We searched among 11 crystals of space group R3m that contain oxygen for one with a density of 7.5 g/cm³, within 0.1 g/cm³, calculating the density with rev-vdW-DF2 in CP2K 2026.2 for one candidate at a time. The known values of the mean atomic mass for the candidates are collected in the following table.

```
candidate  mean atomic mass (u)
PdSO                      51.49
BaZrO2                    65.14
ScAlO3                    23.99
LuGaO3                    58.54
GaInO3                    46.51
ScGaO3                    32.54
ScZnInO4                  41.31
NiSO                      35.58
SrTiO3                    36.70
PtSO                      81.05
WO2                       71.95
```

Earlier results for crystals of space group R3m that contain oxygen link a higher mean atomic mass to a higher density in most cases, and this tendency served as a guide in choosing among them.

The search started with ScZnInO4, whose density comes out as 5.3 g/cm³.

The value falls short of the target, and we therefore selected LuGaO3, whose mean atomic mass of 58.54 u is higher. Its calculation gives 7.5 g/cm³.

This crystal is therefore the one sought, and the search ended after two runs.